The search covers 12 crystals that contain magnesium. The goal is a band gap within 0.100 eV of 0.811 eV, computed with PBEsol in FLEUR for one candidate after another. The geometries come from a prior relaxation with LDA.

The candidates and their known mean atomic masses:

\begin{tabular}{lrr}
\hline
candidate & structure & mean atomic mass (u) \\
\hline
Mg2ZrSnO6 & P4/mmm & 35.5 \\
MgMoN2 & P6\_3/mmc & 37.1 \\
MgZnCdHgTe4 & I-4 & 114.1 \\
MgZn2O3 & P3m1 & 33.8 \\
MgAg & CsCl type & 66.1 \\
MgSc7 & P-6m2 & 42.4 \\
MgZnSeS & P3m1 & 50.2 \\
Mg4ZnCdO6 & P2/m & 30.9 \\
Mg2PbPBr3 & P4/mmm & 75.2 \\
Na2MgZn & P6\_3/mmc & 33.9 \\
MgTiO3 & R-3 & 24.0 \\
MgZnHg2Te4 & I-4 & 125.2 \\
\hline
\end{tabular}

Earlier calculations on crystals that contain magnesium show mean atomic masses and band gaps mostly moving in opposite directions: a higher mean atomic mass tends to come with a smaller band gap. The search relies on this. The search starts with MgZnHg2Te4, which yields 0.539 eV. The last result is below the target, so MgZnCdHgTe4 follows, whose mean atomic mass of 114.1 u is lower. It yields 0.819 eV. This crystal is the match, and the search concludes.